The question addressed was at which pressure the density of Al (fcc) attains 3.68 g/cm³, within 0.06 g/cm³. It was answered by r2SCAN calculations performed with the unnamed code. For this search, computations are limited to the settings -2, -1, 0, 1.8, 4.2, 9, 18, 30, 45 and 60 GPa.

Initially, 0 GPa was used, and 2.82 g/cm³ was obtained. So far the result is too low. It is known that pressure raises the density. Accordingly, 1.8 GPa is chosen as the next setting, and 2.87 g/cm³ is obtained. Drawing a straight line through the last two points yields about 31.0 GPa for the target. The next run was therefore performed at 30 GPa, giving 3.46 g/cm³. According to a straight line through the last two runs, the target lies at about 40.5 GPa. The closest setting available, 45 GPa, gave 3.70 g/cm³. This lies within the tolerance, and the search is ended.

The complete sequence of runs is given in the following table.

| pressure (GPa) | density (g/cm³) |
|---|---|
| 0 | 2.82 |
| 1.8 | 2.87 |
| 30 | 3.46 |
| 45 | 3.70 |